Finding the biaxial strain in the (001) plane that gives Ga2AsP (Pmn2_1) the wanted minimum direct gap

The question addressed here is at which biaxial strain in the (001) plane the minimum direct gap of Ga2AsP (Pmn2_1) reaches 0.797 eV, within 0.010 eV, and calculations with Quantum ESPRESSO at the PBEsol level are used to answer it. In practice this question can only be addressed at -1, 0, +1 and +2 %, since these are the only settings at which runs are possible.

A calculation at -1 % provides the starting value of 1.070 eV.

A value that is too high at the very end of the range leaves only the settings on one side to be tried, and the search accordingly moved to +1 %, where the result was 0.948 eV.

Moving in the right direction without yet reaching the target, the search proceeds to +2 %, where the result is 0.794 eV.

As this result falls within the tolerance around the target of 0.797 eV, the search stopped at this point.